### Locating a crystal of a given minimum optical phonon frequency among crystals of space group Imm2

The target is a minimum optical phonon frequency of 48.0 cm⁻¹, within 2.0 cm⁻¹, among 9 crystals of space group Imm2. We evaluate the candidates singly with PBE in SIESTA. The following table collects the mean nearest-neighbour distance of the candidates, taken from earlier calculations.

| candidate | mean nearest-neighbour distance (Å) |
|---|---|
| AlIn2N3 | 2.0065 |
| CdHg2Te2S | 2.7465 |
| Sr2Ca2Bi2O | 2.8188 |
| Sr2Ca2Sb2O | 2.7933 |
| Mg3TeSeS | 2.6022 |
| Si5Sn | 2.4149 |
| Al2GaSb2As | 2.5737 |
| ScNbFe2Mo2 | 2.6398 |
| NaNO2 | 1.5951 |

Among crystals of space group Imm2, a larger mean nearest-neighbour distance mostly goes with a lower minimum optical phonon frequency, according to earlier results. The search uses this to pick the next candidate. The search starts with ScNbFe2Mo2 and yields 89.0 cm⁻¹. The result exceeds the target. We therefore pick Sr2Ca2Bi2O, whose mean nearest-neighbour distance is larger at 2.8188 Å, and obtain 48.2 cm⁻¹. That matches the target of 48.0 cm⁻¹, and the search stops after two runs.